Screening crystals of space group R3 that contain oxygen for a chosen Young's modulus

Out of 9 crystals of space group R3 that contain oxygen, we want the one with a Young's modulus of 214.00 GPa, within 6.00 GPa. Candidates are calculated in turn with PBE, using VASP.

We already have the volume per atom for all candidates from earlier calculations. Here they are.

```
candidate	volume per atom (Å³)
NaTiAgWO6	11.9
Li2PbTeO6	11.4
Mg2ZrHfO6	11.8
Li2BiAsO6	11.5
Sc3AlO6	11.1
Mg2ZrGeO6	10.9
Li2SnTeO6	10.8
Mg2HfGeO6	10.8
Mg2TiGeO6	10.3
```

The choice follows a trend seen for crystals of space group R3 that contain oxygen. Earlier results show that a larger volume per atom mostly comes with a lower Young's modulus. The first candidate is Mg2HfGeO6, and its Young's modulus comes out as 204.04 GPa. The result falls short, so we pick Mg2TiGeO6, whose volume per atom is smaller at 10.3 Å³. We get 217.89 GPa. The search stops with this crystal, since it is the one we were looking for.